### Screening of zinc-doped crystals that contain nitrogen by maximum gap near the Fermi level

Among 11 zinc-doped crystals that contain nitrogen, a crystal with a maximum gap near the Fermi level of 3.86 eV, within 0.10 eV, is sought. Calculations with PBEsol in VASP 6.6.1 are carried out for one candidate after another. The change in volume per atom of each candidate, known from earlier calculations, is listed in the following table.

| candidate | crystal structure | defect | change in volume (%) |
|---|---|---|---|
| AlBN2 | P3m1 | Zn-doped, −1% biaxial strain in the (0001) plane, cell of 36 atoms | 1.38 |
| AlN | zinc blende | Zn-doped, cell of 54 atoms | 0.51 |
| MgSiN2 | R-3m | Zn-doped, cell of 28 atoms | 0.24 |
| Sc2InN3 | Amm2 | Zn-doped, cell of 24 atoms | -1.91 |
| GaB4P2N3 | R3m | Zn-doped, cell of 40 atoms | -0.34 |
| Ga2InN3 | P6_3mc | Zn-doped, cell of 36 atoms | -1.69 |
| Al3Ga2InN6 | P3m1 | Zn-doped, cell of 36 atoms | 0.61 |
| LiH2N | I-4 | Zn-doped, cell of 32 atoms | 11.19 |
| YAlN2 | R-3m | Zn-doped, cell of 28 atoms | -2.53 |
| ScAlInN3 | P3m1 | Zn-doped, cell of 36 atoms | -1.57 |
| Al3GaIn2N6 | Cm | Zn-doped, cell of 36 atoms | -1.47 |

Earlier results for zinc-doped crystals that contain nitrogen show that those with a larger change in volume per atom mostly have a larger maximum gap near the Fermi level. This was used to guide the choice of candidates. Zn-doped Ga2InN3 is calculated first. A maximum gap near the Fermi level of 0.58 eV is obtained. Since the value is too low, a candidate with a larger change in volume per atom is chosen. Zn-doped AlBN2 (1.38 %) gives 3.84 eV. The target 3.86 eV is thereby met, so this crystal was taken as the one looked for.